## Which pressure gives HfO2 (P2_1/c) the lattice parameter c we want?

We want to know at which pressure the lattice parameter c of HfO2 (P2_1/c) comes to 5.1692 Å, allowing 0.0100 Å either way. PBEsol calculations in VASP 6.6.1 will tell us. Keep in mind that runs exist for 0, 3, 6 and 12 GPa only.

We start at 0 GPa and get 5.2457 Å.
At this point the result is too high, and pressure usually shortens the lattice parameters. The search therefore continues with 3 GPa, which yields 5.1948 Å.
The direction was right, the step too small. At 6 GPa, further along, the result is 5.1383 Å.
So 3 GPa and 6 GPa bracket the target of 5.1692 Å, yet neither result is close enough. The nearer one is 3 GPa, giving 5.1948 Å. If we draw a straight line between the two results, it reaches the target at roughly 4.4 GPa.